**Crystals that contain oxygen screened for a wanted density of states near the Fermi level**

The aim was to find, among 10 crystals that contain oxygen, a crystal with a density of states near the Fermi level of 0.282 states/eV per atom within 0.008 states/eV per atom. Calculations used PBE in SIESTA 5.4.2, one candidate after another. Structural relaxation had been done with LDA before these calculations. The mean atomic mass of each candidate is known and given in the table.

| candidate | structure | mean atomic mass (u) |
|---|---|---|
| Sr2NbSnO6 | P4/mmm | 48.3 |
| SrTaNb2O6 | Amm2 | 55.0 |
| Ba2TaRuO6 | Fm-3m | 65.3 |
| TiAlO3 | R3c | 24.6 |
| FeCoC2O6 | R-3 | 23.5 |
| BaLaFe2O6 | Fm-3m | 48.4 |
| Ca2TaSnO6 | P4/mmm | 47.6 |
| La2RuBiO6 | Fm-3m | 68.4 |
| CaTaNb2O6 | Amm2 | 50.3 |
| Sr2NbPbO6 | P4/mmm | 57.1 |

For crystals that contain oxygen, earlier results show that the density of states near the Fermi level is mostly lower where the mean atomic mass is higher. The search made use of this.

The first calculation, for Sr2NbPbO6, gives 0.059 states/eV per atom. The result falls short of the target. Ca2TaSnO6, with its lower mean atomic mass of 47.6 u, gives 0.402 states/eV per atom. The linear estimate for the mean atomic mass is 50.9 u. Among those left, CaTaNb2O6 is closest, at 50.3 u. Its value is 0.286 states/eV per atom. It is therefore the crystal we were looking for. The search took three runs.